### Sc2Si2O7 (C2/m): biaxial strain in the (001) plane required for a specified band gap

Calculations with PBEsol in Quantum ESPRESSO 7.5 are used to find the biaxial strain in the (001) plane at which Sc2Si2O7 (C2/m) has a band gap of 4.37 eV, within 0.01 eV. Only the settings -2, -1, 0, +1 and +2 % are supported for runs.

The initial run is made at −1 % and gives 4.44 eV. The value is above the target, and the direction is not yet known. A second run is made at +1 %, giving 4.37 eV. This is within the tolerance of the target, and the search ends after two runs.